Here the task is to pick, out of 11 crystals that contain mercury, one whose elastic constant C33 is 30.47 GPa, within 3.00 GPa. Each candidate is run separately with PET-MAD-S 1.6+D3(BJ) in UPET.

For each candidate, the formation energy is available from earlier calculations:

| candidate | structure | formation energy (eV/atom) |
|---|---|---|
| CsHgSb | P6_3/mmc | −0.4696 |
| Hg5Se2S3 | R3m | −0.2523 |
| CdHg4Te5 | R3m | −0.2611 |
| NaHgSb | P6_3/mmc | −0.2924 |
| Hg7Se2S5 | I-4m2 | −0.2581 |
| ZnHgS2 | P-4m2 | −0.6472 |
| Zn2CdHgSe4 | R3m | −0.6464 |
| Cd3Hg2SeS4 | I-4m2 | −0.6105 |
| ZnHgSeS | R3m | −0.5474 |
| Zn2CdHgS4 | P3m1 | −0.7745 |
| Cd3Hg2Se2S3 | R3m | −0.5835 |

Going by earlier results for crystals that contain mercury, those with a higher formation energy mostly have a lower elastic constant C33. This guides which one to try.

1. First up is Cd3Hg2SeS4, which gives 66.84 GPa.
2. With the last result too high, CsHgSb follows (formation energy −0.4696 eV/atom, which is higher), and it gives 29.90 GPa.

It falls within the tolerance, so the crystal has been found.